The aim is to find the strain along [0001] under uniaxial stress at which the density of WMoSeS3 (P3m1) reaches 7.05 g/cm³, within 0.01 g/cm³. Calculations with PET-OMat-S+D3(BJ) in UPET answer this. The set of possible settings was limited to -4.5, -3, -1.5 and 0 %.

We begin at 0 %. The result is 6.96 g/cm³. The result so far is too low. It is known that stretching a crystal usually lowers its density. The next run therefore uses -1.5 %. It gives 7.05 g/cm³. The result falls within the tolerance. In total, the search took two runs.